A density of 3.9 g/cm³, to within 0.1 g/cm³, is sought among 11 crystals of space group Pmm2. Each candidate in turn is calculated with PBE+D3(BJ) in the unnamed code. The table below gives the known mean atomic mass of each candidate.

| candidate | mean atomic mass (u) |
|---|---|
| ZnBeTeSe | 70.24 |
| Hf3ReS8 | 81.51 |
| NbW2MoS8 | 67.75 |
| TaVS5 | 56.03 |
| ZnPbTeSe | 119.79 |
| Al2B2AsN3 | 24.07 |
| W3MoS8 | 75.33 |
| B4SbN3 | 25.88 |
| AlB3Sb2P2 | 45.61 |
| TaMo3S8 | 60.44 |
| CuSn3O4 | 60.46 |

Among crystals of space group Pmm2, a higher mean atomic mass has mostly gone with a higher density in earlier results, and the choice of candidates is guided by this.

First, Al2B2AsN3 is calculated, giving a density of 3.0 g/cm³. That falls short, so the next candidate is AlB3Sb2P2, with a higher mean atomic mass of 45.61 u. The calculation gives 3.9 g/cm³. The crystal sought has therefore been found, after two runs.